Among 11 crystals that contain mercury, we look for one with a minimum direct gap of 1.8 eV within 0.1 eV. The minimum direct gap is calculated for one candidate at a time with HSE06@PBE in GPAW. The geometries used here come from an earlier relaxation with PBEsol.

The candidates and their known mean atomic masses are listed below.

| candidate | mean atomic mass (u) |
|---|---|
| Cd2HgSe2S (Imm2) | 102.6 |
| MgCd2HgTe4 (Cm) | 120.0 |
| Zn2HgTe2Se (I-4m2) | 110.9 |
| Zn4HgSe2S3 (Cm) | 71.6 |
| Cd3HgTe4 (Pm) | 131.0 |
| Mg3HgSe2S2 (P3m1) | 61.9 |
| Sr2HgN2 (I4/mmm) | 80.8 |
| CaHgF4 (Cmmm) | 52.8 |
| Zn5HgS6 (P3m1) | 60.0 |
| MgZnHg2S4 (Pmm2) | 77.4 |
| Rb2HgSnTe4 (I-42m) | 125.1 |

We rely on a trend found in earlier results for crystals that contain mercury. A higher mean atomic mass there mostly comes with a smaller minimum direct gap. This trend informs which candidate to try.

The search starts with MgCd2HgTe4, which gives 1.5 eV. The result is below the target. A lower mean atomic mass is chosen next: Cd2HgSe2S, with 102.6 u, which gives 1.0 eV. The value for Cd2HgSe2S went the wrong way. This shows that the mean atomic mass is not the only factor. Since the value is too low, Sr2HgN2 is taken next for its lower mean atomic mass of 80.8 u. The result is 1.9 eV. This crystal meets the target within the tolerance. The search is complete.